Exercise: at which biaxial strain in the (0001) plane does the volume per atom of MnZnO2 (P3m1) reach 12.306 Å³, within 0.030 Å³? Calculations with PBEsol in VASP 6.6.1 answer this. The search is restricted to -3, -1.5, 0, +1.5 and +3 %, since no other settings can be run.

We begin at 0 % and obtain 12.484 Å³.

The value is too high. We know that stretching a crystal usually gives it more volume, so -1.5 % is the setting to try, and it yields 12.316 Å³.

Close enough to 12.306 Å³, within the tolerance. Done.